Among 9 crystals of space group I-4, we looked for one with an elastic constant C12 of 43.3 GPa, allowing 1.0 GPa, and evaluated the candidates one by one with PET-OMat-S in UPET 0.3.1.

The table below lists the mean nearest-neighbour distance of each candidate, as known from earlier calculations.

| candidate | mean nearest-neighbour distance (Å) |
|---|---|
| TlFeAg2S4 | 2.37 |
| Zn4HgTe5 | 2.70 |
| GaCuHg2Se4 | 2.51 |
| MgSi2GeP4 | 2.34 |
| Hf2VAlO8 | 1.85 |
| ZnAg2SiTe4 | 2.64 |
| GaCuHg2S4 | 2.39 |
| Al4GaP5 | 2.38 |
| GaCuHg2Te4 | 2.68 |

In earlier results for crystals of space group I-4, the elastic constant C12 was mostly lower where the mean nearest-neighbour distance was larger. The search uses this as a guide. The search began with Al4GaP5, with a result of 48.1 GPa. The value is above the target, and the next candidate therefore has a larger mean nearest-neighbour distance. For GaCuHg2S4, with 2.39 Å, the result is 51.5 GPa. The outcome for GaCuHg2S4 runs against the rule of thumb, showing that the mean nearest-neighbour distance does not account for everything. The search continued. Since the result is too high, we chose GaCuHg2Se4, whose mean nearest-neighbour distance is larger at 2.51 Å, and obtained 43.5 GPa. That is close enough to the target, 43.3 GPa, and the search ends with this crystal after three runs.